At what biaxial strain in the (010) plane does the band gap of Mg6ZnCdO8 (P2/m) reach 3.323 eV, to within 0.009 eV? We answer this with calculations using r2SCAN in VASP. We can carry out runs at 0, +0.5, +1 and +1.5 % and at no other settings.

The search opens with a run at 0 %, which gives 3.437 eV. Starting at an end of the range gave a value that was too high. That leaves a single direction to search in, and the next choice is +1 %. It yields 3.320 eV.

This is within the tolerance, and the search ends here after two runs. An exact value of 3.323 eV would lie, by interpolation, at about +0.974 %.